Using VASP and HSE06, a series of runs was performed on Al2CuAuSe4 (I-4) to locate the pressure at which its density equals 5.998 g/cm³ within 0.020 g/cm³. The available settings are limited to 0, 1, 2 and 4 GPa.

The first run, at 0 GPa, gives 5.680 g/cm³. So far the value is too low. It is known that pressure raises the density. The search therefore continues with 1 GPa, and the result is 5.764 g/cm³.

A straight line through the last two runs reaches the target at about 3.8 GPa. The nearest available setting, 4 GPa, gives 5.990 g/cm³. This value meets the target within the tolerance, and the search is therefore complete.